Which share of Se replaced by S brings the longitudinal speed of sound of HgSe (wurtzite) to 3.102 km/s, give or take 0.030 km/s? The answer comes from Stillinger-Weber calculations in LAMMPS 22 Jul 2025. Results are available for 0, 25, 50, 75 and 100 %, and nowhere in between.

Starting at 0 % gives a value of 3.050 km/s. Starting from an end of the range produced a value that was too low, so all remaining candidates lie on one side. Next in line is 50 %, with a result of 3.312 km/s. The target lies between the results at 0 % and 50 %, so the next run is at 25 %, between the two. It gives 3.176 km/s. Neither 0 % nor 25 % gives a result within the tolerance, even though these neighbouring settings enclose the target of 3.102 km/s. The better of the two is 0 %, at 3.050 km/s. A linear estimate between them puts the target at about 10 %.